Among 12 films that contain aluminium, the aim is one with an ionisation energy of 5.60 eV, within 0.07 eV. Candidates are calculated one after another with PBEsol in VASP. Below is the band gap of each candidate, taken from earlier calculations.

<table>
<tr><th>candidate</th><th>crystal structure</th><th>film</th><th>band gap (eV)</th></tr>
<tr><td>Al4SbP3(11-20)</td><td>R3m</td><td>4.0 Å</td><td>1.909</td></tr>
<tr><td>Al3Ga2As5(11-20)</td><td>R3m</td><td>6.0 Å</td><td>0.192</td></tr>
<tr><td>Al2GaSb2As(010)</td><td>Imm2</td><td>12.7 Å</td><td>0.449</td></tr>
<tr><td>AlIn2P3(100)</td><td>I-4m2</td><td>4.1 Å</td><td>1.738</td></tr>
<tr><td>AlGaO3(11-20)</td><td>R-3</td><td>4.9 Å</td><td>2.124</td></tr>
<tr><td>ScAl3O6(100)</td><td>–</td><td>12 Å, Sc at the surface</td><td>4.503</td></tr>
<tr><td>AlIn4As2P3(11-20)</td><td>R3m</td><td>4.2 Å</td><td>1.724</td></tr>
<tr><td>InAlN2(11-20)</td><td>R3m</td><td>5.0 Å</td><td>0.531</td></tr>
<tr><td>Al3GaSb4(11-20)</td><td>R3m</td><td>10.9 Å</td><td>0.424</td></tr>
<tr><td>AlGa2SbAs2(010)</td><td>Imm2</td><td>8.3 Å</td><td>0.700</td></tr>
<tr><td>AlAuS3(010)</td><td>Cc</td><td>16.9 Å</td><td>0.431</td></tr>
<tr><td>Al5As3P2(11-20)</td><td>R3m</td><td>7.9 Å</td><td>1.111</td></tr>
</table>

In earlier results for films that contain aluminium, the ionisation energy was mostly higher where the band gap was larger. I took this as the guide for the search. I started with Al2GaSb2As(010). Its ionisation energy comes out as 4.79 eV. Too low. I moved to a larger band gap with Al4SbP3(11-20) (1.909 eV), which gives 5.73 eV. A linear estimate through the last two results puts the band gap at about 1.707 eV. The nearest remaining crystal, AlIn4As2P3(11-20) at 1.724 eV, gives 5.40 eV. Since the value is too low, the next choice is AlIn2P3(100), whose band gap is larger at 1.738 eV. The result is 5.50 eV. The search is finished without a match. Going by the results so far and the rule that guided the search, the band gap of the wanted crystal should lie between 1.738 eV and 1.909 eV, and none of the untried candidates lies in that range. The closest result was that of AlIn2P3(100), at 5.50 eV. This took four runs in total.